This entry searches 10 crystals of space group P4_2/mnm for a volume per atom of 11.9 Å³ within 0.3 Å³. Each candidate is calculated in turn with MACE-MPA-0 in MACE.

Known values of mean atomic mass for all candidates:

```
candidate	mean atomic mass (u)
MgAs2O6	30.02
Ga3Ir	100.35
NiF2	32.23
SbO2	51.25
Cr2TeO6	36.40
MgP2O6	20.25
WS2	82.65
BiO2	80.33
AsO2	35.64
HgBi2O6	79.39
```

The candidates are crystals of space group P4_2/mnm. Earlier results for crystals of space group P4_2/mnm indicate that a higher mean atomic mass mostly comes with a larger volume per atom, and this guides which candidate is tried.

Starting with Ga3Ir, the calculated volume per atom is 18.0 Å³.

This is too high, so a crystal with a lower mean atomic mass is next: SbO2, with 51.25 u. It gives 13.9 Å³.

By linear estimate from the last two results, the target lies near a mean atomic mass of 27.30 u. The closest remaining candidate, MgAs2O6 at 30.02 u, gives 9.9 Å³.

Linear estimate: a mean atomic mass of about 40.63 u. The nearest remaining candidate, Cr2TeO6 (36.40 u), gives 10.8 Å³.

Search result: none. The expected mean atomic mass lies between 36.40 u and 51.25 u, according to the search rule and the values computed so far. None of the untried candidates has a mean atomic mass in this range. The closest value, 10.8 Å³, belongs to Cr2TeO6.